Results of the density search over crystals that contain oxygen

Among 13 crystals that contain oxygen, I looked for one with a density of 5.6 g/cm³, within 0.2 g/cm³, calculating one at a time with PBEsol in GPAW 26.7.0. For guidance I had the mean atomic mass of all candidates already, as in this table.

| candidate | structure | mean atomic mass (u) |
|---|---|---|
| K2SeOF4 | Cmcm | 31.1 |
| MnIn4FeO8 | F-43m | 49.9 |
| KTlO2 | Fd-3m | 68.9 |
| YScO3 | P-3m1 | 36.4 |
| MnFe2O4 | spinel | 32.9 |
| Al2O3 | R3m | 20.4 |
| SiO2 | P4_32_12 | 20.0 |
| YNbO4 | C2/c | 41.0 |
| HfV2PbO6 | Fm-3m | 58.4 |
| Na6Mn2AsPC2O14 | Pm | 23.1 |
| Y2SnPbO6 | R32 | 60.0 |
| AgSbO3 | P4/mbm | 55.5 |
| BaSrZrHfO6 | Cm | 59.1 |

Earlier results for crystals that contain oxygen show that those with a higher mean atomic mass mostly have a higher density as well, so I used that to guide the choice.

Starting with HfV2PbO6, I got a density of 8.9 g/cm³.

With the result too high, K2SeOF4 came next because of its lower mean atomic mass (31.1 u). It gave 3.2 g/cm³.

A straight line through the last two results puts the target at a mean atomic mass of about 42.6 u. Of the candidates left, YNbO4 comes nearest (41.0 u), and it gave 5.7 g/cm³.

That matches the target of 5.6 g/cm³, so the search among the crystals ended here after three runs.